Finding the biaxial strain in the (001) plane that gives Si3Ge3N8 (C2) the wanted strain normal to the plane

This search concerns Si3Ge3N8 (C2). We want the biaxial strain in the (001) plane at which its strain normal to the plane is -0.690 %, within 0.100 %. All runs use SevenNet-0 in SevenNet 0.13.0. The available settings are -1.6, -0.8, +0.8 and +1.6 %. No other values can be used.

First we calculate at +1.6 %. This gives -1.009 %.

With +0.8 % we get -0.506 %. We chose this setting because the last value was too low and a crystal that is stretched in a plane usually gets thinner across it.

No setting meets the tolerance. The neighbouring settings +0.8 % and +1.6 % give results on either side of -0.690 %. The better of the two is +0.8 %, at -0.506 %. Linear interpolation puts the target near +1.09 %.